To determine which of 10 crystals of space group I422 that contain gold has a lattice parameter c of 5.459 Å (tolerance 0.020 Å), successive MACE-MPA-0 calculations were performed in MACE, one candidate at a time.

The mean atomic mass of every candidate is known in advance and is given in the following table.

| candidate | mean atomic mass (u) |
|---|---|
| MnAl4Au | 60.0 |
| NiAuPb4 | 180.7 |
| AgAuPb4 | 188.9 |
| CoAuPb4 | 180.8 |
| AuRhBi4 | 189.3 |
| In4CuAu | 120.0 |
| Al4CuAu | 61.4 |
| Zr4CoAu | 103.5 |
| Na4MgAu | 52.2 |
| AuRhPb4 | 188.1 |

For crystals of space group I422 that contain gold, previous calculations indicate that those with a higher mean atomic mass mostly also have a larger lattice parameter c, and the next candidate was chosen on this basis.

The initial candidate was MnAl4Au, whose lattice parameter c came out at 5.256 Å. Since the value was too low, Zr4CoAu was calculated next, its mean atomic mass of 103.5 u being higher. The result was 5.358 Å. To raise the value, a candidate with a higher mean atomic mass was selected. In4CuAu, with 120.0 u, gave 5.450 Å. This crystal thus satisfies the target of 5.459 Å and concludes the search.